### Band gap of LaAlO3 (Imma) as a function of strain along [001] under uniaxial stress

The aim was to find the strain along [001] under uniaxial stress for which the band gap of LaAlO3 (Imma) equals 3.78 eV within 0.01 eV. All runs used PBEsol in Quantum ESPRESSO. Calculations are available only at the following settings: -1, 0, +1 and +2 %.

The search started at 0 % with a result of 3.74 eV. The result is too low. Because one run does not reveal the trend, a further calculation at +1 % was carried out, giving 3.70 eV.

A straight line through the last two runs reaches the target at about -1.0 %. The nearest available setting, -1 %, gives 3.78 eV. This lies within the tolerance of the target value, and the search therefore stops here.